We want the biaxial strain in the (0001) plane at which GaN (wurtzite) has a maximum zone-centre phonon frequency without LO shift of 686 cm⁻¹, within 1 cm⁻¹. To find it, runs are made with PBEsol in VASP. A run may be requested at -1, -0.5, 0, +0.5 and +1 %, but not at any other setting.

At −0.5 %, the starting point, the result is 682 cm⁻¹. Too low, then. Since one run alone does not indicate the direction, we make a second at +0.5 % and obtain 673 cm⁻¹.

Drawing a straight line through the last two results, we expect the target at about −0.94 %. The nearest setting we can use is −1 %. It gives 686 cm⁻¹. This is within the tolerance of the target, and the search is complete.

For reference, the runs are gathered below in the sequence in which they were performed.

| strain (%) | max. phonon at Γ, no LO shift (cm⁻¹) |
|---|---|
| −0.5 | 682 |
| 0.5 | 673 |
| −1 | 686 |